**The biaxial strain in the (001) plane at which Ba2TaRuO6 (P4/mmm) attains a specified volume per atom**

At which biaxial strain in the (001) plane does the volume per atom of Ba2TaRuO6 (P4/mmm) reach 13.87 Å³, within 0.03 Å³? This is determined here through PBE calculations in VASP 6.6.1. Only the settings 0, +1, +2 and +3 % are accessible to the calculations.

The search begins at +3 %, which gives 14.28 Å³. At this stage the result is too high. It is known that stretching a crystal usually gives it more volume. The search therefore moves to +1 %, where the value is 13.85 Å³. This lies within the tolerance, and the search ends here. By interpolation, a value of precisely 13.87 Å³ corresponds to roughly +1.09 %.